Using UPET 0.3.1 with PET-OMAD-S, I determine which of 14 crystals that contain niobium has a Debye temperature of 621.6 K, to within 10.0 K, by calculating one candidate after another. Known beforehand is the mean atomic mass of each candidate, as listed here:

```
candidate,structure,mean atomic mass (u)
NbRhGe,half-Heusler,89.48
TaNb5C2N4,C2/m,60.46
TaNbSi,P3m1,100.65
TaNb3N4,P3m1,64.46
NbW2CN2,P3m1,83.44
NbNi3,I4/mmm,67.25
TiNb3Si2C6,P3m1,37.90
TaNb2MoC2,P3m1,81.12
Nb2Ge2SnC,I-4m2,76.97
TiTaNbC3,I4mm,59.63
ZrNb3Al2C2,P3m1,55.99
Ti2NbRu3,Cmmm,81.97
NbAs,WC type,83.91
Ti3Ta2NbC6,P2/m,55.87
```

Guide for the search: among crystals that contain niobium, earlier results show that a higher mean atomic mass mostly comes with a lower Debye temperature.

Run 1: Ti2NbRu3, with a Debye temperature of 413.4 K.

Too low. The next candidate has a lower mean atomic mass: Ti3Ta2NbC6 (55.87 u). The result is 644.1 K.

From a straight line through the previous two points, I expect the target at a mean atomic mass of roughly 58.42 u. I calculate TiTaNbC3 (59.63 u), the nearest one left, and obtain 627.4 K.

That matches the target of 621.6 K within the tolerance, and I stop after three runs.